Among 10 crystals that contain arsenic, which one has a transverse speed of sound equal to 1.64 km/s, to within 0.04 km/s? We answer this by calculating the transverse speed of sound of candidates in turn, using PET-OMAD-S in UPET. The mean atomic mass of each candidate is already known and is given in the table below.

| candidate | structure | mean atomic mass (u) |
|---|---|---|
| GaInAsN | R3m | 68.37 |
| K4Na4Si3GeAs8 | C2 | 50.23 |
| AlIn7Sb3As2P3 | Pm | 89.92 |
| Mg3As2 | P-3m1 | 44.55 |
| AlTlAsP | Pmm2 | 84.31 |
| Na4Mg3ZnAs4 | I-42m | 44.16 |
| In2AsP | P3m1 | 83.88 |
| AlB2SbAsP | Cm | 46.04 |
| Al2GaIn2Sb4As | C2 | 91.53 |
| MgNiAs | half-Heusler | 52.64 |

Previous results for crystals that contain arsenic suggest that a higher mean atomic mass generally accompanies a lower transverse speed of sound. The choice of candidate is guided by this.

Take Na4Mg3ZnAs4 first. Its calculated transverse speed of sound is 2.43 km/s. To bring the value down, we move to GaInAsN, whose mean atomic mass of 68.37 u is higher. Its result is 1.65 km/s. With this result we have found the crystal sought, and the search ends.